Find, with PBE in VASP, the strain along [001] under uniaxial stress that gives Si (diamond) a uniaxial stress of −0.84 GPa within 0.20 GPa. The search is restricted to the settings -1.6, -0.8, +0.8 and +1.6 %.

At +1.6 %: 2.00 GPa.

More stretching needs more tensile stress. With the value too high, the search moves to +0.8 %, which gives 0.99 GPa.

A straight line through the last two runs reaches the target near −0.65 %. The nearest available setting, −0.8 %, gives −0.97 GPa.

This meets the target: −0.8 % gives −0.97 GPa, after three runs.

The table lists every run above in order of execution.

```
strain (%)  uniaxial stress (GPa)
1.6                          2.00
0.8                          0.99
−0.8                        −0.97
```